How the biaxial strain in the (0001) plane can bring TiGeC2 (P6_3mc) to a wanted volume per atom

Using Quantum ESPRESSO with LDA, runs at several settings were made to find the biaxial strain in the (0001) plane at which the volume per atom of TiGeC2 (P6_3mc) is 12.036 Å³, within 0.020 Å³. Only the settings -0.8, 0, +0.8 and +1.6 % were available for the runs.

The first run, at 0 %, gives 12.172 Å³. Physics gives a clear hint here: stretching a crystal usually gives it more volume. With the value too high, the next setting to try was −0.8 %, and it produced 12.032 Å³. This is close enough to the target of 12.036 Å³, so the search ended after two runs.